Which of these 12 crystals that contain zinc has a minimum optical phonon frequency of 36.25 cm⁻¹, to within 3.00 cm⁻¹? To find out, we calculate the minimum optical phonon frequency for one candidate at a time, using SevenNet-l3i5 in SevenNet. Earlier calculations give us the volume per atom of every candidate. These values are collected in the following table.

| candidate | structure | volume per atom (Å³) |
|---|---|---|
| Zn2CuO3 | Imm2 | 12.23 |
| Zn3CdSe3S | R3m | 24.24 |
| Mg3Zn4CdO8 | Pm | 12.88 |
| ZrTiZn2O6 | R3 | 11.43 |
| Zn2CuSnO4 | C2/m | 13.39 |
| ZnAu3 | Cu3Au type | 17.23 |
| Zn4CdSnO6 | Cm | 14.07 |
| Zn3Cd2Te3Se2 | Cm | 29.59 |
| ZnCdTeSe | P3m1 | 29.82 |
| Zn5SnTe6 | P3m1 | 31.56 |
| Zn3Cd2Te2S3 | R3m | 26.27 |
| Sc2ZnAl | P4/mmm | 18.91 |

Earlier calculations on crystals that contain zinc show a trend that guides our choice: crystals of this kind with a larger volume per atom mostly have a lower minimum optical phonon frequency.

First we take Zn4CdSnO6, for which the minimum optical phonon frequency is 46.08 cm⁻¹. The result is above the target. Moving to a larger volume per atom leads to ZnAu3, whose volume per atom is 17.23 Å³. The calculation gives 46.92 cm⁻¹. With ZnAu3, the value went the wrong way, even though the rule of thumb suggested otherwise. This shows that the volume per atom alone does not decide the result. The search goes on. To bring the value down, a crystal with a larger volume per atom is needed. Sc2ZnAl, with a volume per atom of 18.91 Å³, gives 144.06 cm⁻¹. The result for Sc2ZnAl moved away from the target, against the rule of thumb. So the volume per atom is not all that matters here. We continue the search. Since the value exceeds the target, the next candidate should have a larger volume per atom. The calculation for Zn5SnTe6, whose volume per atom is 31.56 Å³, gives 10.14 cm⁻¹. If we draw a straight line through the last two results, it reaches the target at a volume per atom of roughly 29.09 Å³. The closest remaining candidate is Zn3Cd2Te3Se2 (29.59 Å³), which gives 35.30 cm⁻¹. This lies close enough to 36.25 cm⁻¹, so the search ends with this crystal after five runs.